## Search among crystals of space group P4/mmm for a prescribed mean nearest-neighbour distance

Which of 11 crystals of space group P4/mmm has a mean nearest-neighbour distance of 2.11 Å within 0.04 Å? To answer this, the mean nearest-neighbour distance was calculated candidate by candidate using AM05 in SIESTA 5.4.2. Each candidate is listed below with its mean atomic mass, which was available before the search.

```
candidate,mean atomic mass (u)
Zr2CN,52.12
Hf2CN,95.75
Ti2CN,30.44
ZrSF2,40.32
BaCaTi2O6,36.91
Rb2CdPbI6,125.19
CsMg4As2P,51.37
Al2Cu,39.17
MgIn,69.56
Al2TeS,53.41
CaCdF4,38.08
```

For crystals of space group P4/mmm, earlier results indicate that the mean nearest-neighbour distance tends to be larger when the mean atomic mass is higher. This was used to select the next candidate.

Starting with Zr2CN, the mean nearest-neighbour distance comes out as 2.31 Å.

Since the value exceeds the target, CaCdF4 was taken next because of its lower mean atomic mass of 38.08 u. The result is 2.34 Å.

Against the rule of thumb, CaCdF4 lies further from the target. Other factors than the mean atomic mass evidently matter. The search continues. To lower the result, a candidate with a lower mean atomic mass was selected: Ti2CN, with 30.44 u. It gives 2.13 Å.

With this result within the tolerance, the search is complete. It required three runs.